Among 15 crystals of space group R-3m, the aim is to find one with an elastic constant C33 of 258 GPa, within 10 GPa, calculating one candidate at a time with SevenNet-l3i5 in SevenNet. Listed in the following table is the volume per atom of each candidate, as obtained in earlier calculations.

```
candidate     volume per atom (Å³)
SrSnF4                       16.81
Hf2Cr3CN4                    10.18
RbBiO2                       19.27
Fe6SiSn                      12.45
FeCoNi6                      10.87
CaLi2Mn3O8                   11.98
Li4In2SnPb                   20.65
Co2Ni2RuSi10                 13.43
Al4CoAg                      17.21
Co2Ni2Pd                     11.81
NbCrN2                        9.69
FeCoSi4                      12.89
Mg2Pt3O8                     12.16
CoIrSi2Ge2                   15.09
Zr2TiZn                      19.76
```

Within crystals of space group R-3m, earlier results show that the elastic constant C33 is mostly lower where the volume per atom is larger. This tendency guides the selection.

1. First, CaLi2Mn3O8 is calculated, giving an elastic constant C33 of 101 GPa.
2. The result is too low, so the next candidate should have a smaller volume per atom: NbCrN2, at 9.69 Å³, which gives 261 GPa.

With this result inside the tolerance, the search among crystals ends after two runs.